I sought the share of Si replaced by Sn at which the band gap of TiSi3O8 (P3m1) comes to 4.3 eV with a tolerance of 0.1 eV, running PBEsol calculations in the unnamed plane-wave code at several settings. The available data are limited to the settings 0, 33.3, 66.7 and 100 %.

At 66.7 %, the starting point, the result is 3.0 eV. This is too low. Since one run does not tell me in which direction to move, I made a second run at 0 %, which gives 4.3 eV. This lies within the tolerance of the target, so I end the search here, after two runs.